The shear strain between [010] and [100] is sought at which In2O3 (Pbcn) has a mean nearest-neighbour distance of 2.1655 Å, with a tolerance of 0.0005 Å. Calculations with PBE in VASP 6.6.1 decide the question. Only the settings 0, +2.25, +4.5 and +6.75 % can be computed.

The first run, at +2.25 %, gives 2.1695 Å. Too high. With one point the direction is undetermined, so the next run is at +6.75 %: 2.1609 Å. Assuming a straight line through the last two results, the target lies near +4.3 %. The run is made at the closest available setting, +4.5 %, and gives 2.1654 Å. With this result the target of 2.1655 Å is reached within the tolerance, and the search stops.